For BaHf2PbO6 (P4/mmm), we look for the biaxial strain in the (001) plane that brings the volume per atom to 13.86 Å³, within 0.02 Å³. Each setting is calculated with r2SCAN, using VASP 6.6.1. The calculations are limited to -2.4, -1.6, -0.8 and 0 %, and no other settings are possible.

Run 1 is at 0 %. It gives 14.20 Å³.

So far the result is too high. From physics we know that stretching a crystal usually gives it more volume. Following that, the next run is at -0.8 %, which gives 14.03 Å³.

Drawing a straight line through the last two points puts the target near -1.60 %. We run at -1.6 %, the closest setting, and get 13.87 Å³.

This is within the tolerance, so the search stops here.

All runs from this search are collected below in the order they were carried out.

| strain (%) | volume per atom (Å³) |
|---|---|
| 0 | 14.20 |
| -0.8 | 14.03 |
| -1.6 | 13.87 |